The aim is to find which of 10 crystals that contain gallium has a minimum direct gap of 1.4 eV to within 0.1 eV. Candidates are taken one at a time and calculated with revPBE in SIESTA.

The candidates and their volume per atom, as known from earlier calculations, are these:

| candidate | volume per atom (Å³) |
|---|---|
| GaInO3 (R32) | 12.028 |
| AlGa5P6 (Cm) | 21.572 |
| Ga4TeSe2S (Cm) | 26.803 |
| AlGa5N6 (Cm) | 11.864 |
| Al6GaP7 (R3m) | 21.259 |
| AlGaIn4N6 (Cm) | 14.757 |
| GaAl3N4 (P-43m) | 11.063 |
| AlGaO3 (R32) | 9.621 |
| GaB2As3 (Imm2) | 17.344 |
| Ga3InO6 (R3) | 11.169 |

In crystals that contain gallium, as earlier results show, the minimum direct gap mostly decreases as the volume per atom becomes larger. This served as our guide in the search.

First we calculate GaB2As3 and obtain 1.1 eV. The result is below the target. We therefore pick AlGaIn4N6, whose volume per atom is smaller at 14.757 Å³, and obtain 0.3 eV. AlGaIn4N6 did not behave as the rule of thumb predicts, so the volume per atom is not all that counts. The search continues from here. To bring the value up, we take GaAl3N4, which has a smaller volume per atom (11.063 Å³). This gives 3.4 eV. The next candidate is chosen with a straight line through the last two results, which meets the target at a volume per atom of about 13.446 Å³. This is closest to GaInO3 (12.028 Å³), which gives 1.4 eV. GaInO3 gives 1.4 eV and meets the target after four runs.